**Finding a crystal with a given bulk modulus among crystals that contain niobium**

Which of 11 crystals that contain niobium has a bulk modulus of 152 GPa, within 8 GPa? We calculate the bulk modulus for one candidate at a time, with PET-OMAD-S in UPET. Earlier calculations give the formation energy of each candidate. The table lists them.

| candidate | structure | formation energy (eV/atom) |
|---|---|---|
| Ta2NbCN2 | P3m1 | -1.0335 |
| NbRe2 | CdI2 type | -0.0314 |
| Nb4CN3 | P4/mmm | -1.0497 |
| Li2NbSbSe6 | R-3 | -0.5145 |
| ZrNbPd2Si4 | Pm | -0.5502 |
| TiTaNb2Al8 | Cm | -0.3479 |
| TaNbBi2 | Pc | 0.3635 |
| Ti2NbW3N6 | P3m1 | -0.9753 |
| HfNb3N4 | Pm-3m | -1.3677 |
| TaNbN2 | Pmc2_1 | -0.9143 |
| TaNb4C5 | P-6m2 | -0.2543 |

Earlier results for crystals that contain niobium show that those with a higher formation energy mostly have a lower bulk modulus. We use this to guide the choice.

First we calculate Li2NbSbSe6. We get 41 GPa. The value falls short. We choose Nb4CN3, whose formation energy of -1.0497 eV/atom is lower. The calculation yields 305 GPa. We draw a straight line through the last two points. It predicts the target near a formation energy of -0.7395 eV/atom. The closest remaining candidate is TaNbN2 (-0.9143 eV/atom). Its result is 232 GPa. We need a lower value, so we move to a higher formation energy. ZrNbPd2Si4 has -0.5502 eV/atom and gives 152 GPa. This is within the tolerance of the target, and the search stops after four runs.